I looked for the share of Si replaced by Ge that gives CuPdSi4 (R-3m) a lattice parameter c of 20.27 Å, allowing 0.05 Å either way. The calculations use PBE in the unnamed code. The available runs cover 0, 25, 50, 75 and 100 % and nothing in between.

At 0 % the result is 19.21 Å. My first run used a setting at one end of the available range, and the value came out too low. That left only the settings on one side. I ran 25 % next, and it gave 19.54 Å. Drawing a straight line through the last two results puts the target at about 80 %. At 75 %, the nearest setting I can use, the result is 20.03 Å. From a straight line through the last two runs I expect the target near 99 %, so I go to 100 %, the closest available. The result is 20.28 Å. This lies close enough to the target of 20.27 Å, and I stopped after four runs.

Each run discussed in this entry appears in the following table, in the order it was made.

| share replaced (%) | c (Å) |
|---|---|
| 0 | 19.21 |
| 25 | 19.54 |
| 75 | 20.03 |
| 100 | 20.28 |